## Finding a crystal with a set density of states near the Fermi level among crystals that contain palladium

Among 10 crystals that contain palladium, one with a density of states near the Fermi level of 0.62 states/eV per atom is sought. The tolerance is 0.04 states/eV per atom. Candidates are calculated one after another with PBE in Quantum ESPRESSO 7.5. The following table gives the volume per atom of each candidate. The values come from earlier calculations.

| candidate | structure | volume per atom (Å³) |
|---|---|---|
| PdPt | P-3m1 | 15.51 |
| SrPd2As2 | P4/nmm | 20.48 |
| Ni3Pd | Cmmm | 12.35 |
| BaPd2P2 | P4/mmm | 21.14 |
| HfPd2 | I4/mmm | 17.18 |
| FeNiPdPt | Pmmm | 13.65 |
| FeCoNiPd | Pmmm | 12.37 |
| Ti4PdSi | P-6m2 | 15.90 |
| FeAgPd6 | P4/mmm | 15.32 |
| PdSb | P6_3/mmc | 25.39 |

Within crystals that contain palladium, the density of states near the Fermi level is mostly lower where the volume per atom is larger. This rule from earlier results directs the search.

The first run is for BaPd2P2. It gives 0.27 states/eV per atom. The value is below the target. The next candidate should have a smaller volume per atom. HfPd2 has 17.18 Å³, and it gives 0.62 states/eV per atom. The result for HfPd2 is 0.62 states/eV per atom. This meets the target.